Screening crystals of three elements for a target minimum direct gap

Target: a minimum direct gap of 3.807 eV, within 0.100 eV, among 10 crystals of three elements. Each candidate is calculated separately with r2SCAN0 in VASP. The geometries used here were relaxed with r2SCAN first. Each candidate's mean atomic mass is already available. The list:

```
candidate         mean atomic mass (u)
TiSnO4 (Pnc2)                     38.4
Pb5Te2Se3 (R-3m)                 152.8
Si4Ge5Sn (Imm2)                   59.4
Rb2SnBr6 (Fm-3m)                  85.5
In2BN3 (P3m1)                     47.1
Y3InN4 (R-3m)                     54.7
MgHg2O3 (P3m1)                    78.9
MgCd2O3 (P3m1)                    49.5
AlGa2P3 (P3m1)                    43.2
MgZn2O3 (P3m1)                    33.8
```

Guide for the choice: in earlier results for crystals of three elements, those with a higher mean atomic mass mostly have a smaller minimum direct gap.

I started with MgZn2O3, which gives a minimum direct gap of 3.997 eV. Too high. Going to a higher mean atomic mass, I picked AlGa2P3 (43.2 u), which gives 3.791 eV. This result fits, so this crystal is the answer and the search ends.